The question here is at which strain along [001] under uniaxial stress the mean nearest-neighbour distance of B8SbAsP6 (Amm2) reaches 1.968 Å, within 0.001 Å. We answer it with HSE06 calculations in VASP. For this question the available settings are -3.6, -2.4, -1.2 and 0 %. Intermediate values cannot be run.

We start at 0 % and obtain 1.974 Å.
The result so far is too high, and stretching a crystal usually moves its atoms apart. On that basis the search continues with -1.2 %, which returns 1.968 Å.
With this result inside the tolerance, the search is complete. It took two runs in total.